Among 13 crystals that contain mercury, we seek one with a transverse speed of sound of 1.691 km/s (within 0.020 km/s). Candidates are calculated singly, with Stillinger-Weber in LAMMPS 22 Jul 2025, until one meets this. Previous calculations provide the volume per atom of each candidate, and the table below gathers them together.

| candidate | structure | volume per atom (Å³) |
|---|---|---|
| ZnCd3HgSe5 | Cc | 26.730 |
| Zn4Hg5Te6S3 | P1 | 28.140 |
| Hg2SeS | P-4m2 | 26.583 |
| ZnCd2HgTe4 | Cm | 32.418 |
| Zn3Hg3TeSe2S3 | P31m | 24.881 |
| Zn2Hg2SeS3 | R3m | 23.129 |
| Zn7HgTe2S6 | P3m1 | 22.771 |
| Zn3CdHg2Te6 | Cm | 30.965 |
| Zn2CdHgSe4 | R3m | 25.177 |
| Hg4Te3Se | P3m1 | 32.244 |
| Zn3HgTe4 | P-43m | 29.612 |
| Zn2Cd3HgTe6 | P1 | 31.964 |
| Cd4HgSe5 | I-4m2 | 27.774 |

The choice is guided by earlier results for crystals that contain mercury, in which those with a larger volume per atom mostly have a lower transverse speed of sound. We start with Zn3Hg3TeSe2S3. Its transverse speed of sound is 2.051 km/s. That is too high, so the next candidate is a crystal with a larger volume per atom: Zn4Hg5Te6S3, whose volume per atom is 28.140 Å³. It gives 1.723 km/s. As the result lies above the target, the next choice is Zn3HgTe4, with a larger volume per atom of 29.612 Å³. It gives 1.761 km/s. Contrary to the rule of thumb, Zn3HgTe4 takes us further from the target. Clearly volume per atom is not the only factor, and we continue. Since the value exceeds the target, the next candidate should have a larger volume per atom. This is Zn3CdHg2Te6, at 30.965 Å³, which yields 1.683 km/s. This crystal meets the requirement, and the search is complete.